Target: a volume per atom of 22.4 Å³, tolerance 0.8 Å³, among 13 crystals that contain tin. The calculations use PBE in the unnamed plane-wave code and treat one candidate at a time. The mean atomic mass of each candidate, known beforehand, appears below.

| candidate | mean atomic mass (u) |
|---|---|
| Ta2Sn (I4/mmm) | 160.20 |
| GeSn3Se (Pm-3m) | 101.55 |
| W2SnN3 (P6/mmm) | 88.07 |
| SnC2 (P6_3/mmc) | 47.58 |
| ZnSnN2 (Pna2_1) | 53.03 |
| Sn3As2 (R-3c) | 101.19 |
| SnC2 (Pnnm) | 47.58 |
| HfAg2Sn2 (I4/mmm) | 126.33 |
| Sn2PbO3 (P4mm) | 82.10 |
| SnO2 (Imm2) | 50.24 |
| ScSn3Se (Pm-3m) | 96.01 |
| Sn3C (Fm-3m) | 92.04 |
| Sn2F (antifluorite) | 85.47 |

The choice follows a trend seen in earlier results for crystals that contain tin. Those with a higher mean atomic mass mostly have a larger volume per atom.

The search begins with ZnSnN2, whose volume per atom is 13.9 Å³. The result falls short of the target. We move to a higher mean atomic mass and pick Sn3C (92.04 u), which gives 22.1 Å³. That is within the tolerance, so this crystal is the one sought. The search stops here.